Among 9 crystals of space group P4/mmm that contain oxygen, we look for a density of 5.94 g/cm³ within 0.09 g/cm³, running rev-vdW-DF2 calculations in CP2K for one candidate at a time. For every candidate, the mean atomic mass is known in advance. The table lists it.

| candidate | mean atomic mass (u) |
|---|---|
| BaSr2Nb3O9 | 49.0 |
| Ba2ZrTiO6 | 51.0 |
| NaInO | 51.3 |
| Ba2CuTeO2 | 83.0 |
| HfPbSO2 | 89.9 |
| ReWO6 | 58.3 |
| KNaNb2O6 | 34.4 |
| K2TaNbO6 | 44.8 |
| Sr2TiNbO6 | 41.2 |

For crystals of space group P4/mmm that contain oxygen, earlier results show that the density mostly rises with the mean atomic mass, with a higher mean atomic mass giving a higher density. This steers the search.

The first candidate is Sr2TiNbO6, and its density comes out at 5.35 g/cm³. Too low. We therefore turn to Ba2ZrTiO6, whose mean atomic mass is higher at 51.0 u, and obtain 6.00 g/cm³. This crystal is the one the search looks for, so it ends here.